At what share of Zn replaced by Mg does Zn4Cd4Te5Se3 (Pm) have a lattice parameter a of 7.7659 Å, within 0.0070 Å? Calculations with PET-OMat-S in UPET answer this. Runs exist for 0, 25, 50, 75 and 100 % only.

A first calculation at 100 % returns 7.8082 Å. Too high a value at the very first setting, which lies at one end of the range, leaves settings on one side only. Of these, 50 % is tried next and gives 7.7422 Å. The last two runs, joined by a straight line, point to roughly 68 %. 75 % is the closest setting available and yields 7.7703 Å. The search is complete after three runs, since the result lies within the tolerance.